### The share of Ga replaced by B at which Sc2AlGaN4 (P3m1) reaches the wanted volume per atom

I looked for the share of Ga replaced by B at which Sc2AlGaN4 (P3m1) has a volume per atom of 11.522 Å³, within 0.070 Å³. The runs used SevenNet-0 in SevenNet 0.13.0. The calculations can only be done at 0, 33.3, 66.7 and 100 %, so those are the values to pick from.

The first run, at 33.3 %, gave 12.230 Å³. The value was too high. With one point I didn't know the direction, so I tried 100 %. That gave 11.475 Å³. This lies within the tolerance of the target. The search took two runs.